## Which of the films with (10-10) faces reaches the wanted electron affinity

This section describes a search among 12 films with (10-10) faces for an electron affinity of 3.56 eV, within a tolerance of 0.10 eV. Each candidate was calculated in turn with HSE06 as implemented in VASP 6.6.1. Before these calculations, the structures were relaxed with a different method, PBE. Earlier calculations give the band gap of every candidate. These values are collected in the table below.

\begin{tabular}{lrrr}
\hline
candidate & crystal structure & film & band gap (eV) \\
\hline
LiCl(10-10) & wurtzite & 13.6 Å & 7.06 \\
LiI(10-10) & wurtzite & 4.0 Å & 5.70 \\
MgO(10-10) & P6\_3/mmc & 12.2 Å & 4.49 \\
Cd2SeS(10-10) & – & 8 Å, S at the surface & 2.42 \\
ScAl3O6(10-10) & P-3m1 & 10.9 Å & 4.65 \\
Si(10-10) & R-3 & 8.9 Å, H-capped & 1.40 \\
AlP(10-10) & wurtzite & 16.8 Å & 2.55 \\
HgS(10-10) & P6\_3mc & 7.4 Å & 1.29 \\
CdS(10-10) & P6\_3mc & 7.3 Å & 2.35 \\
GaSb(10-10) & wurtzite & 15.2 Å & 1.04 \\
Pb4SeS3(10-10) & R-3m & 6.2 Å & 0.82 \\
Mg2TeSe(10-10) & – & 7 Å, Se at the surface & 2.32 \\
\hline
\end{tabular}

In earlier results for films with (10-10) faces, the band gap and the electron affinity mostly move in opposite directions, so that a larger band gap goes with a smaller electron affinity. We use this to pick candidates. Starting with HgS(10-10), we obtain an electron affinity of 4.84 eV. Too high a value calls for a larger band gap. The next candidate is MgO(10-10), at 4.49 eV, and it gives 1.89 eV. A straight line through the last two results puts the target at a band gap of about 2.68 eV. Of the candidates left, AlP(10-10) comes nearest (2.55 eV), and it gives 3.59 eV. With this result, the crystal is identified after three runs.